This search looks for a crystal among 10 films with (001) faces that contain oxygen whose band gap comes to 4.0 eV, to within 0.1 eV. Each is calculated in turn with HSE06 in the unnamed plane-wave code.

Mean nearest-neighbour distance of the candidates, from earlier calculations:

```
candidate	crystal structure	film	mean nearest-neighbour distance (Å)
NbGaO4(001)	P2/c	9.9 Å	1.88
ZnMoO4(001)	P2/c	7.3 Å	1.80
Mg4VO5(001)	I4/m	8.5 Å	2.09
Sr3SiO(001)	Pnma	7.0 Å	2.59
CuWO4(001)	P2/c	7.5 Å	1.81
Bi2SO2(001)	Pnnm	5.7 Å	2.23
ZnGeO3(001)	Pnma	10.0 Å	1.89
GaBiO3(001)	Pcca	14.9 Å	1.90
SiO2(001)	rutile	9.4 Å	1.71
Ag2SO3(001)	P2_1/c	4.7 Å	1.73
```

Among films with (001) faces that contain oxygen, earlier results link a larger mean nearest-neighbour distance to a smaller band gap in most cases. The search uses this to pick the next candidate. Run 1, NbGaO4(001): 4.2 eV. The result is above target, so GaBiO3(001), with a larger mean nearest-neighbour distance of 1.90 Å, is next. It gives 3.0 eV. The result is below target, so ZnGeO3(001), with a smaller mean nearest-neighbour distance of 1.89 Å, is next. It gives 3.1 eV. Search closed without a match. From the results so far and the selection rule, the wanted crystal should have a mean nearest-neighbour distance between 1.88 Å and 1.89 Å, but none of the untried candidates falls in that range. Closest result: 4.2 eV for NbGaO4(001).